Among 12 crystals that contain gallium, one is sought whose band gap equals 1.854 eV, to within 0.100 eV. Candidates are calculated one after another with G0W0@r2SCAN, using VASP 6.6.1. Structural relaxation preceded these calculations and was performed with HSE06.

The mean atomic mass of each candidate is already known and is listed in the following table.

| candidate | structure | mean atomic mass (u) |
|---|---|---|
| Mg2GaAgS4 | I-42m | 44.3 |
| Sc3AlGa4As8 | Pm | 65.0 |
| Ga2CdSiAs4 | I-42m | 72.5 |
| Ga4SbP3 | P-43m | 61.7 |
| AlGa4In3As8 | Pm | 78.1 |
| AlGa2As2P | Imm2 | 57.9 |
| MgGa2SiAs4 | I-4 | 61.4 |
| AlGa4InN6 | Cmmm | 42.1 |
| Ga4SbAs3 | Pm | 78.2 |
| Ga4SbAs3 | Cmc2_1 | 78.2 |
| Ga3In2As5 | Imm2 | 81.3 |
| Li3AlGa2O6 | Cm | 23.6 |

Prior results for crystals that contain gallium suggest that the band gap is mostly smaller where the mean atomic mass is higher, and the search makes use of this relation.

The first candidate is Ga4SbP3, and its band gap comes out at 1.162 eV.

This result is too low, so a crystal with a lower mean atomic mass is taken next: Mg2GaAgS4, whose mean atomic mass is 44.3 u. It gives 3.599 eV.

A linear estimate based on the last two calculations gives a mean atomic mass of approximately 56.8 u. The search continues with AlGa2As2P, whose mean atomic mass of 57.9 u is the nearest available, and obtains 1.920 eV.

The result matches the target of 1.854 eV, so this crystal is the one sought, found after three runs.